## Biaxial strain in the (10-10) plane needed for a given density in MnFe2 (CdI2 type)

Target: a density of 8.132 g/cm³ ± 0.010 g/cm³ for MnFe2 (CdI2 type). Setting varied: biaxial strain in the (10-10) plane. Method: SevenNet-0, run in SevenNet. Runs are possible only at the following settings: -1.5, -0.75, 0, +0.75 and +1.5 %.

At +1.5 % the first run gives 8.075 g/cm³.

So far the value is too low, and stretching a crystal usually lowers its density. Hence the next run uses +0.75 %. Result: 8.130 g/cm³. The result is close enough to 8.132 g/cm³, and the search is complete after two runs.